**Selection of a crystal by density from crystals that contain cobalt**

This search looked for a crystal among 16 crystals that contain cobalt whose density came to 4.880 g/cm³ within 0.300 g/cm³, calculating each candidate in turn with r2SCAN in VASP 6.6.1. The mean atomic mass was already known for every candidate, as listed below.

| candidate | structure | mean atomic mass (u) |
|---|---|---|
| CoSb2 | P2_1/c | 100.82 |
| Ta2NbCo9 | P-3m1 | 82.10 |
| CoPd2W2Si4 | P3m1 | 83.53 |
| CoH3 | ReO3 type | 15.49 |
| Co2ReGe | Heusler | 94.18 |
| CoSiGe | P4/mmm | 53.22 |
| CoCu2GeSe4 | I-42m | 71.82 |
| CoPdSi2 | Pmc2_1 | 55.38 |
| Ti2TaCo3 | Cm | 75.58 |
| Y2Ga8Co | P4/mmm | 72.23 |
| Nb2Co3Ru | P6_3/mmc | 77.28 |
| CaCo2S4 | spinel | 40.88 |
| Ta2CoO6 | P4_2/mnm | 57.43 |
| CoNi2Mo2Si4 | P3m1 | 53.40 |
| CoNi4Si10 | I4/mmm | 38.30 |
| CoPt3Ge4 | Pm | 116.84 |

In earlier results for crystals that contain cobalt, those with a higher mean atomic mass had mostly shown a higher density. The candidates were selected on this basis.

The first candidate was CoPdSi2, with a density of 7.061 g/cm³. Since the value was above the target, the search moved to a lower mean atomic mass with CoNi4Si10, at 38.30 u, which gave 4.974 g/cm³. This crystal was the one sought, and no further candidates were examined.